The question is which of 8 crystals that contain gallium has a minimum direct gap of 1.398 eV, within 0.050 eV. We calculate the minimum direct gap one candidate at a time, with r2SCAN+rVV10 in VASP. The structures used here were not relaxed with the same method. They had been relaxed earlier with HSE06. The following table shows the mean atomic mass, which is known for every candidate.

```
candidate   structure  mean atomic mass (u)
AlGaTeS2         Pmm2                    58
GaAgTe2         I-42d                   108
Sc3Al4GaN8         Cm                    27
Ga3PN2         Cmc2_1                    45
LaGaAu2O4        C2/m                    83
Ga2S3              Cc                    47
AgGaS2          I-42d                    60
Ga3SbN2        Cmc2_1                    60
```

We are guided by earlier results for crystals that contain gallium, in which those with a higher mean atomic mass mostly show a smaller minimum direct gap.

1. The first candidate is AgGaS2, and its minimum direct gap comes out as 1.485 eV.
2. The result exceeds the target. Next comes LaGaAu2O4, with a higher mean atomic mass of 83 u, and it gives 1.425 eV.

This crystal satisfies the requirement, and we can stop after two runs.